Among 10 crystals of space group I-4, we search for one with a band gap of 3.01 eV within 0.10 eV. Candidates are computed one by one using SCAN in VASP.

As a starting point, the table below gives the mean nearest-neighbour distance of each candidate from earlier calculations.

| candidate | mean nearest-neighbour distance (Å) |
|---|---|
| AlGaIn2N4 | 1.9676 |
| YScGa2N4 | 2.0251 |
| Sc2AlGaN4 | 1.9611 |
| AlGaCuAgTe4 | 2.5955 |
| AlPSe4 | 2.2490 |
| ZrHfTiGeO8 | 1.8712 |
| WMoPb2O8 | 1.9168 |
| BaSrZrSnO6 | 2.1993 |
| AlPO4 | 1.5558 |
| AlPS4 | 2.0810 |

The choice of candidates relies on a trend from earlier results for crystals of space group I-4: a larger mean nearest-neighbour distance mostly goes with a smaller band gap.

Starting with YScGa2N4 yields 2.87 eV.

A smaller mean nearest-neighbour distance is needed, and AlGaIn2N4 (1.9676 Å) is calculated next, returning 1.33 eV.

This departure for AlGaIn2N4 shows that mean nearest-neighbour distance does not fully determine the outcome. We continue with the remaining candidates. Next is AlPO4, whose mean nearest-neighbour distance of 1.5558 Å is smaller. Its result is 6.45 eV.

From a straight line through the two latest points, the target lies near a mean nearest-neighbour distance of 1.8325 Å. We calculate ZrHfTiGeO8, at 1.8712 Å, and obtain 3.59 eV.

Following a straight line through the last two results points to a mean nearest-neighbour distance of roughly 1.9352 Å. The nearest candidate, WMoPb2O8 with 1.9168 Å, gives 3.03 eV.

Matching the target of 3.01 eV, this crystal is the one sought, found after five runs.